## Determination of the strain along [11-20] under uniaxial stress at which MoS2 (P6_3/mmc) attains a given volume per atom

At what strain along [11-20] under uniaxial stress does the volume per atom of MoS2 (P6_3/mmc) come to 16.871 Å³? A result within 0.020 Å³ is accepted, and each run is made with LDA in GPAW 26.7.0. The settings at which a calculation may be performed are restricted to -1, 0, +1 and +2 %.

The search is begun at -1 %, where 16.811 Å³ is found. It is known that stretching a crystal usually gives it more volume. With the current value too low, the setting is therefore moved to +1 %, and 17.014 Å³ is obtained. The linear estimate from the last two runs is about -0.4 %. Since 0 % is the nearest available setting, it is chosen, and it gives 16.910 Å³. The target of 16.871 Å³ cannot be met with the available settings. It falls between the results for the adjacent settings -1 % and 0 %, neither of which is close enough. The setting 0 % is the nearest, with 16.910 Å³. By straight-line interpolation, the target would be reached at about -0.4 %.